Suppose we need the formation energy of Li2CO3 (C2/c) to be -0.770 eV/atom, within 0.070 eV/atom. We find the share of O replaced by S that achieves this by calculating with PBEsol in VASP 6.6.1 at one setting after another. The calculations can only be run at the following settings: 0, 16.7, 66.7, 83.3 and 100 %.

The first run, at 0 %, gives -1.976 eV/atom. We started at the edge of the range of settings. That result was too low, which left only the settings on one side as candidates. Of these, 16.7 % came next, with a result of -1.700 eV/atom. The last two runs define a straight line, and it meets the target at about 73 %. Since 66.7 % is the nearest setting we can use, we run there and find -0.959 eV/atom. Assuming the result changes linearly through the last two runs, the target lies at about 79 %. Using the nearest possible setting, 83.3 %, we obtain -0.736 eV/atom. This meets the target within the tolerance, and the search stops here. All together, four runs were made.

For reference, all of these runs are collected in the following table, in the order they were carried out.

| share replaced (%) | formation energy (eV/atom) |
|---|---|
| 0 | -1.976 |
| 16.7 | -1.700 |
| 66.7 | -0.959 |
| 83.3 | -0.736 |